For SiC (wurtzite), the question is which biaxial strain in the (11-20) plane gives an in-plane stress of 7.4 GPa within 0.8 GPa. It is answered with MEAM calculations, run in LAMMPS. Runs are possible at -1.6, -0.8, +0.8 and +1.6 %, and not at any setting in between.

The first run, at -0.8 %, gives -4.3 GPa. Here the value is too low, and more stretching needs more tensile stress. This points to +0.8 % as the next setting, which yields 4.1 GPa. The last two results, joined by a straight line, reach the target at about +1.43 %. A run at +1.6 %, the nearest setting, gives 7.9 GPa. This meets the target of 7.4 GPa within the tolerance, and no further runs are needed.

Below, the same runs are summarized in a single table, ordered as they were carried out.

| strain (%) | in-plane stress (GPa) |
|---|---|
| -0.8 | -4.3 |
| 0.8 | 4.1 |
| 1.6 | 7.9 |